The aim is to find the biaxial strain in the (100) plane at which TiTaCo5Ru (Pmm2) has a volume per atom of 12.137 Å³ within 0.020 Å³, using r2SCAN calculations in VASP 6.6.1. Runs are available only at -1, 0, +1 and +2 %.

We begin at +1 % and obtain 12.036 Å³.

Because stretching a crystal usually gives it more volume, a value that is too low calls for a move toward +2 %. That run gives 12.148 Å³.

The value falls inside the tolerance, and the search ends here.

Linear interpolation between the runs places the exact value of 12.137 Å³ at about +1.90 %.